The question addressed here is which of 9 crystals of space group R3m has an effective hole mass of 1.21 mₑ, within 0.04 mₑ. The effective hole mass is calculated with LDA in FLEUR MaX-R8.1 for one candidate at a time. The crystal structures used in these calculations had previously been relaxed with rev-vdW-DF2.

For each of the candidates, the minimum direct gap is known from previous calculations, as summarised in the table that follows.

```
candidate  minimum direct gap (eV)
ZnSnSeS                      0.799
BAsN2                        1.411
HgPbS2                       0.761
SrSnS3                       0.583
BN                           4.527
HgSnS2                       0.790
InPO3                        1.037
AgPO3                        1.384
GeBiSbTe4                    0.334
```

For crystals of space group R3m, earlier results indicate that a larger minimum direct gap mostly comes with a larger effective hole mass. This relation is used to direct the search. Starting with GeBiSbTe4, the calculation gives an effective hole mass of 0.07 mₑ. This falls short of the target, and the search therefore turns to a crystal with a larger minimum direct gap, namely BAsN2 (1.411 eV). Its result is 1.44 mₑ. A linear estimate from the two latest results gives a minimum direct gap of about 1.230 eV for the target, and AgPO3, which at 1.384 eV comes nearest among the remaining crystals, gives 2.55 mₑ. With AgPO3, the result moves away from the target rather than towards it, indicating that the minimum direct gap is not the whole story. The search continues with the remaining candidates. Because the value exceeds the target, SrSnS3 is tried next, since its minimum direct gap of 0.583 eV is smaller. It returns 1.19 mₑ. It follows that this is the crystal being looked for, found after four runs.